The search covered 12 crystals that contain bismuth, and the aim was an elastic constant C44 of 41.2 GPa, within 2.0 GPa. The elastic constant C44 was obtained for each candidate in turn with CHGNet 0.3.0 in the chgnet package. The mean nearest-neighbour distance of each candidate was known from earlier calculations and is listed in the following table.

```
candidate           mean nearest-neighbour distance (Å)
AlFe2BiO6 (R3)                                   1.9977
NiBiO3 (R3m)                                     2.0038
Mn2InBiO6 (R3)                                   2.0519
Ba2NbBiO6 (P4/mmm)                               2.2813
Sc2TiBiO6 (R3)                                   2.0735
LaScRuBiO6 (R3)                                  2.1396
YBi (rock salt)                                  3.1742
KZr2BiO6 (P4/mmm)                                2.2440
La2FeBiO6 (R-3)                                  2.1568
Li2NbBiO6 (R-3)                                  1.9868
Bi2TeO2 (I4/mmm)                                 2.5805
Sr3BiAs (Pm-3m)                                  3.1546
```

Previous results had indicated that, among crystals that contain bismuth, a larger mean nearest-neighbour distance usually meant a lower elastic constant C44, and candidates were chosen with this in view.

Starting with Sc2TiBiO6, the calculation gave 36.6 GPa.

As the value was below the target, AlFe2BiO6 was calculated next, having a smaller mean nearest-neighbour distance, 1.9977 Å. It gave 40.6 GPa.

This crystal matched the target, and the search was complete after two runs.